**Biaxial strain in the (111) plane required for a given mean nearest-neighbour distance of ZnS (zinc blende)**

The aim is to find the biaxial strain in the (111) plane at which the mean nearest-neighbour distance of ZnS (zinc blende) reaches 2.3112 Å, within 0.0010 Å. This is determined with PBEsol calculations in GPAW 26.7.0. Runs are available at -1, -0.5, 0, +0.5 and +1 % and at no intermediate or further settings.

The first run, at 0 %, gives 2.3202 Å. It is known that stretching a crystal usually moves its atoms apart. With the current value too high, this points to -1 % as the next setting. The run gave 2.3080 Å. The target falls between the values at -1 % and 0 %. The intermediate setting -0.5 % gives 2.3140 Å. Neither -1 % nor -0.5 % gives a result within the tolerance, although 2.3112 Å lies between the two, and no setting lies between them. Of the two, -0.5 % is closer, with 2.3140 Å. A linear estimate puts the target at about -0.73 %.